Goal: the pressure at which the density of VCrSe4 (Imma) reaches 5.555 g/cm³, within 0.010 g/cm³. Calculations use PBE in the unnamed plane-wave code. The available settings are 0, 0.5, 1 and 2 GPa. No others can be run.

Run 1, at 0 GPa: 5.511 g/cm³. Current value: too low. Since pressure raises the density, the search moves toward 0.5 GPa. The run at 0.5 GPa gives 5.579 g/cm³. The search ends without a match. Settings 0 GPa and 0.5 GPa bracket the target of 5.555 g/cm³. Neither is close enough. 0.5 GPa comes closest, with 5.579 g/cm³. Interpolating between the two gives about 0.32 GPa.